**Finding the pressure that gives AlSbO3 (P4mm) a chosen volume per atom**

For AlSbO3 (P4mm), the question is which pressure gives a volume per atom of 11.01 Å³, with a tolerance of 0.01 Å³. The runs use LDA in CP2K. Calculations are available only at 0, 0.5, 1 and 2 GPa.

The calculation at 0 GPa, the first in the series, gives 11.12 Å³.

So far the value is too high. It is known that pressure lowers the volume per atom, and this points to 0.5 GPa as the next setting. The calculation there gives 11.07 Å³.

By a linear estimate from the last two runs, the target lies at about 1.10 GPa. The closest setting that can be used is 1 GPa, and it gives 11.01 Å³.

That is close enough to the target of 11.01 Å³, and the search stops here.

The table below lists all of these runs in the order in which they were made.

```json
[
  {"pressure (GPa)": 0, "volume per atom (Å³)": 11.12},
  {"pressure (GPa)": 0.5, "volume per atom (Å³)": 11.07},
  {"pressure (GPa)": 1, "volume per atom (Å³)": 11.01}
]
```